The goal here is to find the biaxial strain in the (0001) plane at which WS2 (R3m) has an effective electron mass of 0.43 mₑ, within 0.01 mₑ. We answer this with PBE+D3(BJ), using VASP. Keep in mind that the settings are fixed in advance. Only -3.6, -2.4, -1.2 and 0 % can be used.

As a starting point, we take 0 %. The result is 0.53 mₑ.

The first run used a setting at one end of the range, and its value came out too high. Only settings on one side remain, so the next run uses −1.2 %. It gives 0.49 mₑ.

The value moved toward the target, though not far enough. So we continue to −3.6 %, which gives 0.43 mₑ.

With this result close enough to 0.43 mₑ, the search ends after three runs.